### Candidates among crystals of two elements for a specified band gap

Which of 11 crystals of two elements has a band gap of 0.41 eV, within 0.10 eV? I calculate the band gap one candidate at a time with HSE03 in VASP. Structures had been relaxed with r2SCAN prior to these runs.

Below, I list the known mean atomic mass of every candidate.

| candidate | structure | mean atomic mass (u) |
|---|---|---|
| GeSn | P3m1 | 96 |
| Si5Sn | P2_1/m | 43 |
| CO2 | rutile | 15 |
| GeSn | wurtzite | 96 |
| MoSi2 | P6_222 | 51 |
| BN | zinc blende | 12 |
| Si9C | I-4 | 26 |
| BeSe | zinc blende | 44 |
| Na2S3 | Cmc2_1 | 28 |
| BiSb | P4/mmm | 165 |
| InS | NiAs type | 73 |

Guide for the choice: in earlier results for crystals of two elements, crystals with a higher mean atomic mass have mostly had a smaller band gap.

I start with InS, which gives 0.00 eV. That is too low, so I turn to a crystal with a lower mean atomic mass: BeSe, at 44 u. It gives 3.32 eV. Fitting a straight line to the last two results gives a mean atomic mass of about 69 u. The nearest candidate left is MoSi2, at 51 u, which gives 0.41 eV. This is the crystal I was looking for, so the search ends here.